**Finding a crystal with a wanted electron affinity among sheets that contain selenium**

Which of 15 sheets that contain selenium has an electron affinity of 3.586 eV, within 0.070 eV? We compute the electron affinity one candidate at a time with HSE06@PBE in GPAW. Prior to these runs, each structure was relaxed with PBE+D3(BJ).

The table lists the band gap of each candidate, taken from earlier calculations.

```json
[
  {"candidate": "BiSb3Te2Se4", "form": "2 layers", "band gap (eV)": 0.84},
  {"candidate": "Bi4Te4SeS", "form": "2 layers", "band gap (eV)": 0.82},
  {"candidate": "WSe2", "form": "parallel, Se over Se", "band gap (eV)": 1.95},
  {"candidate": "GeSn2Se6", "form": "3 layers", "band gap (eV)": 0.90},
  {"candidate": "Bi2Se2S", "form": "single layer", "band gap (eV)": 1.52},
  {"candidate": "ZrHf2Se4S2", "form": "2 layers", "band gap (eV)": 1.32},
  {"candidate": "In2Sb2Te3Se3", "form": "2 layers", "band gap (eV)": 0.73},
  {"candidate": "In6TeSe4S", "form": "single layer", "band gap (eV)": 1.78},
  {"candidate": "SrSbSe3", "form": "2 layers", "band gap (eV)": 2.04},
  {"candidate": "Sb4Se5S", "form": "2 layers", "band gap (eV)": 1.34},
  {"candidate": "PtSe2", "form": "parallel, Se over Se", "band gap (eV)": 1.35},
  {"candidate": "HfSn2SeS5", "form": "single layer", "band gap (eV)": 1.40},
  {"candidate": "GeAsSe", "form": "3 layers", "band gap (eV)": 2.28},
  {"candidate": "ZnSe", "form": "4 layers", "band gap (eV)": 2.65},
  {"candidate": "Hf4Se5S3", "form": "single layer", "band gap (eV)": 1.47}
]
```

Among sheets that contain selenium, a larger band gap has mostly gone with a smaller electron affinity in earlier results. The choice follows this.

Starting with SrSbSe3, the electron affinity comes out as 4.396 eV. Too high. Next is ZnSe, with the larger band gap of 2.65 eV, giving 3.630 eV. The target, 3.586 eV, is met within tolerance, so the search ends with this crystal after two runs.